NbVCN (P4/mmm): biaxial strain in the (001) plane needed for a given density of states near the Fermi level

Goal: find the biaxial strain in the (001) plane at which the density of states near the Fermi level of NbVCN (P4/mmm) reaches 0.51 states/eV per atom, within 0.01 states/eV per atom. Calculated with PBEsol in FLEUR. We can compute at -2.4, -1.2, 0, +1.2 and +2.4 % and at no other settings.

Run 1, at +2.4 %, gives 0.62 states/eV per atom.
Too high at the first run, which sat at the edge of the settings. So we can only go one way. The next run uses 0 %. Result: 0.55 states/eV per atom.
From a straight line through the last two results: about -1.4 %. Nearest setting, -1.2 %, gives 0.52 states/eV per atom.
This is within the tolerance of the target. The search ends.